Among 11 crystals that contain germanium, I look for one with a minimum direct gap of 1.013 eV, allowing 0.100 eV either way. Each candidate is calculated separately with rVV10 in Quantum ESPRESSO. For the structures themselves I relied on a prior relaxation with PBE.

The table below gives the mean atomic mass of each candidate, which is known in advance.

| candidate | mean atomic mass (u) |
|---|---|
| Si3Ge (R3m) | 39.22 |
| GeSn3O8 (P-4m2) | 46.40 |
| ZrSi4GeN8 (Pm) | 27.73 |
| Si3GeO8 (C2) | 23.74 |
| GeSiC2 (R3m) | 31.18 |
| SiGe (P6_3mc) | 50.36 |
| Hf3GeO8 (C2) | 61.34 |
| Si2GeN4 (Cc) | 26.40 |
| Ti3GeO8 (C2) | 28.69 |
| Ge2SiN4 (P2_1/m) | 32.77 |
| SiGeO4 (P2_1) | 27.45 |

I choose the next candidate using a trend from earlier results: in crystals that contain germanium, a higher mean atomic mass mostly comes with a smaller minimum direct gap.

I start with GeSiC2, whose minimum direct gap comes out as 2.161 eV.

The result lies above the target. Next I take Si3Ge, with a higher mean atomic mass of 39.22 u, and obtain 1.055 eV.

This is the crystal I was looking for, so the search ends here.